Problem: find the share of Pt replaced by Pd at which the lattice parameter a of MgPt3N3F3 (Pm) reaches 6.2771 Å within 0.0050 Å. The lattice parameter a is calculated with PBE in Quantum ESPRESSO. The set of permitted settings is restricted to 0, 33.3, 66.7 and 100 %.

At 100 % the calculation yields 6.2330 Å. An extreme setting was used first and gave a value below the target. The search is thus confined to the settings on the opposite side, of which 33.3 % is taken next. It yields 6.2765 Å. The deviation from 6.2771 Å is within the tolerance. The search is complete after two runs.